### Target maximum zone-centre vibration frequency of NaCoO2 (R-3m) and the corresponding share of Co replaced by In

The question is at which share of Co replaced by In the maximum zone-centre vibration frequency of NaCoO2 (R-3m) comes to 509.8 cm⁻¹, within 5.0 cm⁻¹. It was answered by calculations with PBEsol using VASP. The settings available for the runs are limited to 0, 33.3, 66.7 and 100 %.

A first run was made at 100 % and gave 473.8 cm⁻¹. With the first run placed at the end of the range and its value found to be too low, the settings on one side were excluded. The calculation at 33.3 % followed and gave 561.3 cm⁻¹.

A linear estimate from the last two runs places the target near 73 %. The run was made at 66.7 %, the closest setting available, and gave 510.4 cm⁻¹. With this, the target was reached to within the tolerance after three runs in total.